### Target density of states near the Fermi level within a set of crystals of space group P-6m2

Using GPAW with WC, the density of states near the Fermi level is calculated for candidates from 11 crystals of space group P-6m2, one at a time, until one reaches 0.65 states/eV per atom within 0.03 states/eV per atom. The geometries used here are not relaxed with the same method as the properties. They come from an earlier relaxation with r2SCAN. The mean atomic mass is already known for every candidate and is listed below.

| candidate | mean atomic mass (u) |
|---|---|
| Ga2CdSnO6 | 46.7 |
| TiTaCu2 | 89.0 |
| Zn3GaAs2P | 63.8 |
| NbNi6Mo | 67.6 |
| TiTaAlC | 67.0 |
| ZrTaCu2 | 99.8 |
| W4MoN5 | 90.1 |
| NbPt6Mo | 169.9 |
| HfTaCu2 | 121.6 |
| Sc2GaP3 | 42.1 |
| NbCo6Mo | 67.8 |

The choice is guided by earlier results for crystals of space group P-6m2, in which a higher mean atomic mass usually accompanies a higher density of states near the Fermi level.

The first candidate is HfTaCu2, whose density of states near the Fermi level comes out at 0.81 states/eV per atom.

With the value above the target, a candidate with a lower mean atomic mass is needed, and ZrTaCu2 (99.8 u) gives 0.63 states/eV per atom.

With this the search is complete after two runs: this is the crystal required.